Search over strain along [111] under uniaxial stress for a chosen volume per atom of BN (zinc blende)

A volume per atom of 5.944 Å³, within 0.010 Å³, is targeted for BN (zinc blende) by varying the strain along [111] under uniaxial stress. All runs were made in VASP with PBE+D4. Runs can only be performed at the following settings: -3, -1.5, 0, +1.5 and +3 %.

A first calculation was made at -1.5 %, giving 5.796 Å³. The value so far is too low. Since stretching a crystal usually gives it more volume, the next run uses 0 %, which gives 5.870 Å³. The linear estimate based on the last two points is about +1.5 %. Since +1.5 % is the nearest setting that can be used, it was run next and yields 5.946 Å³. This falls within the tolerance, so the search is complete after three runs.